I want to find which of 15 crystals that contain tin has a band gap of 0.9 eV, within 0.2 eV. I calculate the band gap for one candidate at a time with G0W0@PBE in VASP 6.6.1. The structures are not relaxed at this level. I took them from a PBEsol relaxation done beforehand.

Candidates with their mean atomic mass, known in advance:

| candidate | mean atomic mass (u) |
|---|---|
| Sc2Ni2SnTe (R3m) | 75.60 |
| BaSrHfSnO6 (F-43m) | 61.81 |
| Ge3SnO8 (P2) | 38.72 |
| SnSiO4 (Cmmm) | 35.13 |
| SnSiO4 (F-43m) | 35.13 |
| CaZr2SnO6 (P4/mmm) | 43.72 |
| SnSe2 (I-42d) | 92.22 |
| TiPdSn (half-Heusler) | 91.00 |
| ZrHf2SnO8 (Pmm2) | 57.91 |
| Si4GeSn (I-4m2) | 50.61 |
| ZnCdSn2O6 (R3) | 51.12 |
| HfSnO4 (I4_1/a) | 60.20 |
| Na2SnPbI6 (P4/mmm) | 113.33 |
| Sr2HfSnO6 (Fm-3m) | 56.84 |
| ScAuSn (half-Heusler) | 120.21 |

Among crystals that contain tin, a higher mean atomic mass has mostly gone with a smaller band gap in earlier results, so I let that guide the choice. First run: SnSiO4 (F-43m), with a band gap of 6.1 eV. Above target. Next candidate: Na2SnPbI6, mean atomic mass 113.33 u, which is higher. It gives 1.0 eV. That matches 0.9 eV within tolerance, so I have my crystal.